Searching crystals that contain indium for a given elastic constant C13

Here the aim is to find, among 11 crystals that contain indium, one with an elastic constant C13 of 102 GPa, within 4 GPa. The calculations use MACE-MPA-0+D3(BJ) in MACE 0.3.16 and cover one candidate at a time.

The following table collects known values. It lists the formation energy of each candidate, as found in earlier calculations.

| candidate | structure | formation energy (eV/atom) |
|---|---|---|
| ScIn3O6 | R3 | −2.2745 |
| InSe | P6_3/mmc | −0.5066 |
| Al4GaInN6 | P3m1 | −1.0965 |
| YSc2In2N5 | R-3m | −1.1358 |
| In2SeS | P3m1 | −0.5494 |
| ScGaIn2Sb4 | P3m1 | −0.1171 |
| Y2Sc4InN7 | I4mm | −1.6675 |
| LaInTe3 | P3m1 | −0.8127 |
| In4SeS3 | R3m | −0.5776 |
| ScInO3 | R-3c | −2.6486 |
| AlInO3 | R32 | −2.4427 |

The choice is guided by earlier results. For crystals that contain indium, those with a higher formation energy mostly show a lower elastic constant C13.

The search begins with In2SeS, which gives 8 GPa. The result is too low. The next candidate is ScIn3O6, with a lower formation energy of −2.2745 eV/atom. It gives 110 GPa. Since this is too high, Y2Sc4InN7 is chosen next. Its formation energy, −1.6675 eV/atom, is higher. It gives 99 GPa. The value is close enough to 102 GPa. This crystal is therefore the answer.